The task is to find the thickness of a film with (110) faces at which the minimum direct gap of AlP (zinc blende) reaches 1.61 eV, within 0.01 eV. This is determined by calculations with PBEsol in ABINIT. Only the settings 3.9, 7.7, 11.6 and 15.5 Å can be run.

The search starts at 7.7 Å, with a result of 1.73 eV. This is above the target. Since one run does not show which direction to take, a second run is made at 15.5 Å. It gives 1.58 eV. Since the results at 7.7 Å and 15.5 Å bracket the target, 11.6 Å is tried next and yields 1.61 eV. This meets the target of 1.61 eV within the tolerance, and the search stops here.